Using GPAW with LDA, minimum direct gap is calculated candidate by candidate to find which of 14 crystals that contain niobium reaches 2.611 eV within 0.070 eV.

Previously calculated values of the mean nearest-neighbour distance for all candidates are collected in the table that follows.

```
candidate,mean nearest-neighbour distance (Å)
NaNbO3 (P4mm),1.999
NbRuAs (half-Heusler),2.537
NbAlO4 (P2/c),1.870
Ca2NbAlO6 (Fm-3m),2.028
Sr2NbAlO6 (Fm-3m),2.063
NbN (I4_1md),2.186
NbFeSb (half-Heusler),2.526
NaNbSe2 (P6_3/mmc),2.657
NbRuSb (half-Heusler),2.630
NbAlPb2O6 (Fm-3m),2.079
KNbS2 (P6_3/mmc),2.607
LiNbO2 (P6_3/mmc),2.091
NbAlO4 (P-4m2),1.879
NbAg3S4 (P-43m),2.378
```

Within crystals that contain niobium, previous results link a larger mean nearest-neighbour distance mostly to a smaller minimum direct gap. The next candidate is chosen with this in mind.

Starting with NbAg3S4 yields 1.979 eV.

A smaller mean nearest-neighbour distance is needed, and NbN (2.186 Å) is calculated next, returning 0.647 eV.

This departure for NbN shows that mean nearest-neighbour distance does not fully determine the outcome. We continue with the remaining candidates. Next is NbAlO4 (P2/c), whose mean nearest-neighbour distance of 1.870 Å is smaller. Its result is 3.556 eV.

Next comes NaNbO3, whose mean nearest-neighbour distance of 1.999 Å is closest to the linear estimate of 1.973 Å. Its result is 2.623 eV.

This identifies the crystal sought, which concludes the search.